# Picking a crystal by density of states near the Fermi level among crystals that contain palladium

In this exercise, the density of states near the Fermi level of 15 crystals that contain palladium is calculated one at a time with HSE06 in VASP until one comes within 0.01 states/eV per atom of 0.20 states/eV per atom. Before these calculations, the structures had been relaxed with another method, r2SCAN. Known in advance is the mean atomic mass of each candidate, as listed here:

| candidate | mean atomic mass (u) |
|---|---|
| CoNi2PdSi4 (Pm) | 49 |
| Pd2SiGe (P2_1) | 78 |
| AlCuPd2 (Heusler) | 76 |
| Ti3Pd5 (P4/mmm) | 84 |
| NiPdSi2 (Pmm2) | 55 |
| PdSe2 (Pnnm) | 88 |
| CuPd2Ge (Heusler) | 87 |
| Co3PdSi3Ge (R3) | 55 |
| InCuPd2 (Heusler) | 98 |
| NiPd2IrSi4 (Pm) | 72 |
| CoPdO2 (R-3m) | 49 |
| Ga2Pd (antifluorite) | 82 |
| PdSi2 (fluorite) | 54 |
| TaPd (P4/mmm) | 144 |
| CoNiPd2Si4 (Pm) | 55 |

For crystals that contain palladium, the mean atomic mass and the density of states near the Fermi level mostly rise together in earlier results, with a higher mean atomic mass going with a higher density of states near the Fermi level. The choice below follows this.

Starting with Ga2Pd, the result is 0.30 states/eV per atom. The result is too high, so the search moves to a lower mean atomic mass. For NiPdSi2, with 55 u, the value is 0.21 states/eV per atom. Here the search ends, since this is the crystal we wanted.